Picking one of the crystals that contain silicon by its effective hole mass

Among 8 crystals that contain silicon, we are looking for one whose effective hole mass is 2.918 mₑ, to within 0.100 mₑ. Each candidate is calculated in turn with AM05 in SIESTA 5.4.2. The atomic positions and cell shapes were relaxed in advance, using PBEsol. For each candidate, the minimum direct gap is already known from earlier calculations. The values are collected in the following table.

<table>
<tr><th>candidate</th><th>minimum direct gap (eV)</th></tr>
<tr><td>Mg2SiGeO6 (Cc)</td><td>3.44</td></tr>
<tr><td>SiSn (R3m)</td><td>0.42</td></tr>
<tr><td>HfSi2GeO8 (Imm2)</td><td>2.51</td></tr>
<tr><td>HfSiO4 (P2)</td><td>4.85</td></tr>
<tr><td>ZrSi2O6 (C2)</td><td>5.50</td></tr>
<tr><td>Si7Ge5 (Pmm2)</td><td>0.47</td></tr>
<tr><td>Zr3Si3N8 (R3)</td><td>2.38</td></tr>
<tr><td>Si2SnO6 (C2)</td><td>3.54</td></tr>
</table>

For crystals that contain silicon, earlier results point to a simple trend: the minimum direct gap and the effective hole mass tend to rise together, so a larger minimum direct gap mostly means a larger effective hole mass. That trend guides our choice.

First up is SiSn. Its effective hole mass is 0.106 mₑ. The value lies below the target, so we turn to Si2SnO6, whose minimum direct gap of 3.54 eV is larger. It comes out at 2.931 mₑ. This is the crystal we were looking for.